We calculate the mean nearest-neighbour distance of 11 crystals that contain hafnium with HSE06 in the unnamed plane-wave code, one candidate at a time, until one comes within 0.0300 Å of 2.1524 Å. The table below lists the mean atomic mass of each candidate, which is already known.

| candidate | structure | mean atomic mass (u) |
|---|---|---|
| Hf2AlN | R-3m | 99 |
| HfTiTe2 | P-62m | 120 |
| HfZn3Al2Ga | C2/m | 71 |
| Hf2Co4Si3Ge | Amm2 | 75 |
| HfV3N4 | I4/mmm | 48 |
| HfVCo2 | P4/mmm | 87 |
| ZrHf3N4 | P4/mmm | 85 |
| HfZnN2 | P3m1 | 68 |
| HfCdO3 | R-3 | 68 |
| CaHfN2 | I4_1/amd | 62 |
| Hf3NbN4 | Pmmm | 86 |

For crystals that contain hafnium, earlier calculations suggest that mean atomic mass and mean nearest-neighbour distance tend to rise together. The choice of the next candidate follows this trend. We start with HfZn3Al2Ga, which gives 2.7729 Å. The result is above the target. Next is HfV3N4, whose mean atomic mass is lower at 48 u, and it comes out at 2.0581 Å. That is too low, so we move to a crystal with a higher mean atomic mass: CaHfN2, at 62 u. It gives 2.2178 Å. Summary of the search: the results so far, together with the rule that steered it, place the wanted mean atomic mass between 48 u and 62 u. None of the candidates left untried falls within those bounds, so the search ends with no match. The closest value came from CaHfN2, at 2.2178 Å.